Using evGW@r2SCAN in VASP 6.6.1, the minimum direct gap of 9 crystals of two elements is calculated one candidate at a time until one lies within 0.20 eV of 6.16 eV. Structural relaxation was done separately, with HSE06, before these calculations.

Each candidate's mean atomic mass is known beforehand and is given here.

| candidate | structure | mean atomic mass (u) |
|---|---|---|
| Al2O3 | R-3c | 20 |
| ZnS | P6_3mc | 49 |
| SiC | P6_3mc | 20 |
| SiGe | P-3m1 | 50 |
| MgS | wurtzite | 28 |
| ZnS | wurtzite | 49 |
| GeSe2 | I-42d | 77 |
| Rb2O | antifluorite | 62 |
| GeO2 | P4_12_12 | 35 |

Earlier results for crystals of two elements show that those with a higher mean atomic mass mostly have a smaller minimum direct gap. This trend guides the choice of candidates.

The first candidate is ZnS (P6_3mc), with a minimum direct gap of 3.86 eV.

Being below the target, this calls for a lower mean atomic mass. MgS, at 28 u, gives 6.05 eV.

This crystal meets the target of 6.16 eV within the tolerance, and the search stops.